This section searches 10 crystals of four elements for one whose effective hole mass is 1.052 mₑ, within 0.040 mₑ. Each candidate is calculated in turn with PBE+D3 in CP2K 2026.2. All structures used here had first been relaxed with PBE.

The table below collects the band gap of the candidates, as found in earlier calculations.

| candidate | structure | band gap (eV) |
|---|---|---|
| Si6GeSnC8 | Cm | 0.9 |
| LiGaAsI | R3m | 0.7 |
| Cd3HgSe2S2 | Cm | 0.3 |
| Li16Sb2N8O | R-3 | 2.6 |
| Li2MgSi2O6 | R-3 | 3.6 |
| MgZnAl4O8 | F-43m | 4.3 |
| BaZnPF | P4/nmm | 0.4 |
| Al2B3PN4 | Imm2 | 1.0 |
| AlGa4In3N8 | Pm | 0.6 |
| Al4GaBN6 | Cm | 3.5 |

Among crystals of four elements, a larger band gap has mostly gone with a larger effective hole mass in earlier results, and the search uses this as a guide. Starting with Cd3HgSe2S2, the calculation gives 0.165 mₑ. The result lies below the target. The next candidate therefore has a larger band gap: Li16Sb2N8O, at 2.6 eV, which gives 0.853 mₑ. According to a straight line through the last two results, a band gap of about 3.3 eV should meet the target. The closest of the remaining crystals is Al4GaBN6, with 3.5 eV, which gives 0.789 mₑ. The result for Al4GaBN6 moved away from the target, against the rule of thumb, so the band gap is not all that counts. The search continues. With the value too low, a candidate with a larger band gap follows. MgZnAl4O8, whose band gap is 4.3 eV, gives 1.045 mₑ. This crystal is the one that was looked for, and the search ends after four runs.